**Crystals of space group Fm-3m screened by bulk modulus**

We look for a bulk modulus of 86 GPa, within 6 GPa, among 10 crystals of space group Fm-3m. The bulk modulus is calculated with MACE-MPA-0 in MACE 0.3.16, one candidate at a time.

The table below lists the mean nearest-neighbour distance for every candidate, taken from earlier calculations.

| candidate | mean nearest-neighbour distance (Å) |
|---|---|
| NaTiTa2O6 | 2.1586 |
| Cs2NaCrF6 | 2.2633 |
| LuAl2BiO6 | 2.0252 |
| Ba2TiTaO6 | 2.2146 |
| ZrTaPb2O6 | 2.2118 |
| CuAg7 | 2.9076 |
| La2ScTiO6 | 2.1428 |
| La2ScGaO6 | 2.1320 |
| LaYSc2O6 | 2.1904 |
| Cs2PtI6 | 3.0416 |

Earlier results for crystals of space group Fm-3m show that those with a larger mean nearest-neighbour distance mostly have a lower bulk modulus. We use this to guide the choice. First candidate: LaYSc2O6. Its bulk modulus is 164 GPa. This is too high, so we go to a crystal with a larger mean nearest-neighbour distance. That is CuAg7, with 2.9076 Å. Its result is 87 GPa. The search is over after two runs: this crystal is the one we were looking for.